Goal: an in-plane stress of 1.57 GPa (within 0.40 GPa) for Mn2FeTe3 (R-3c), to be reached by adjusting the biaxial strain in the (0001) plane. All runs used PBEsol in VASP. The runs were limited to -3, -1.5, +1.5 and +3 %. No other settings were possible.

The first run, at +3 %, gave 3.23 GPa. Result too high. Because more stretching needs more tensile stress, the search moved to +1.5 %, which returned 1.55 GPa. That met the target within the tolerance. The search was closed after two runs.